Using r2SCAN in VASP 6.6.1, we calculate the band gap of 8 crystals that contain nitrogen one by one until a value of 1.39 eV, within 0.06 eV, turns up. Structural relaxation was done beforehand, with PBE. Below, each candidate appears with its mean atomic mass, which is already known.

```
candidate,mean atomic mass (u)
InAuIN (I2_12_12_1),113.17
TaW2N3 (P-62c),98.44
ScAlInN3 (P3m1),38.13
Zn2Ni3Pd3N2 (P4mm),65.41
Zn4SiGeSn2N8 (P1),44.48
LaN (rock salt),76.46
Pd2IN (P4_2),88.44
Sc3InN4 (Fmmm),38.21
```

Earlier results for crystals that contain nitrogen show that those with a higher mean atomic mass mostly have a smaller band gap. We use this to guide the choice.

First up is InAuIN, which gives 0.31 eV. The result is below the target, which points to a crystal with a lower mean atomic mass. For Zn2Ni3Pd3N2, with a mean atomic mass of 65.41 u, the value obtained is 0.00 eV. Zn2Ni3Pd3N2 does not follow the rule of thumb: its result lies further from the target. Other things besides the mean atomic mass matter, and the search continues. Because the result is too low, Sc3InN4 is calculated next. Its mean atomic mass of 38.21 u is lower, and it yields 1.11 eV. That's too low, so next is a crystal with a lower mean atomic mass: ScAlInN3, at 38.13 u. It gives 1.43 eV. The value is within the tolerance, so the search ends with this crystal after four runs.